The thickness of a film with (110) faces at which BeTe (zinc blende) reaches a target mean nearest-neighbour distance

We ask at which thickness of a film with (110) faces the mean nearest-neighbour distance of BeTe (zinc blende) reaches 2.4070 Å within 0.0010 Å, and answer this with SevenNet-l3i5 calculations in SevenNet 0.13.0. We compute this quantity only at 6, 7.9, 9.9 and 11.9 Å.

We start at 9.9 Å and obtain 2.3974 Å. The value falls short of the target. Since one run does not reveal the direction, we calculate a second point at 11.9 Å and obtain 2.4066 Å. The result meets the tolerance, and no further runs are needed.